# The share of Si replaced by Sn at which Si5Ge3 (Cm) reaches the target density

At which share of Si replaced by Sn does the density of Si5Ge3 (Cm) reach 5.0 g/cm³, within 0.1 g/cm³? Calculations with PBE in the unnamed plane-wave code are used to find out. No setting other than 0, 40, 60, 80 and 100 % is available for a run.

The first run, at 40 %, gives 4.2 g/cm³.

Since the value is too low and one run cannot indicate the direction, 0 % is tried next and gives 3.3 g/cm³.

The last two runs, joined by a straight line, meet the target near 76 %. Of the available settings, 80 % is closest. It gives 4.8 g/cm³.

A linear estimate from the last two results puts the target near 91 %. The closest setting available, 100 %, gives 5.0 g/cm³.

The target was 5.0 g/cm³. This result is within the tolerance, so no further run is needed.